Finding the biaxial strain in the (001) plane that gives W3Mo5 (C2) the wanted strain normal to the plane

For W3Mo5 (C2), we search for the biaxial strain in the (001) plane that gives a strain normal to the plane of 2.3 % within 0.2 %, calculating each setting with PBEsol in Quantum ESPRESSO 7.5. Keep in mind that calculations are available only at -2.4, -1.2, +1.2 and +2.4 %, so the answer has to be one of these settings.

A first run at -1.2 % gives 1.1 %.
So far the result is too low. Recall that a crystal that is stretched in a plane usually gets thinner across it. Following that, we try -2.4 % next and obtain 2.3 %.
The result lies within the tolerance, and we are done.